I searched 12 crystals of space group P-6m2 for a Fermi velocity of 10.991 ×10⁵ m/s, allowing 0.300 ×10⁵ m/s. The calculations were made with LDA in GPAW, one candidate after another. For the structures themselves, I relied on an earlier relaxation with PBE. The table below lists the mean atomic mass of each candidate, which was known beforehand:

```
candidate  mean atomic mass (u)
AlCo2Cu                      52
NbMoN2                       54
AlIn3                        93
TiMoN2                       43
Mn2TeSe                      79
GaAgAu2                     143
AgAu2Sn                     155
TiBeB                        23
TaPbSe2                     137
AgAu2Sb                     156
TaNbP2                       84
Co2CuRu                      71
```

To choose the next candidate, I relied on earlier results for crystals of space group P-6m2: those with a higher mean atomic mass mostly show a higher Fermi velocity.

I began with AlCo2Cu, whose Fermi velocity came out as 2.027 ×10⁵ m/s.

Since this falls short of the target, I turned to a crystal with a higher mean atomic mass, namely AgAu2Sb (156 u), and obtained 10.867 ×10⁵ m/s.

That result identifies the crystal I was looking for, and no further candidates were examined.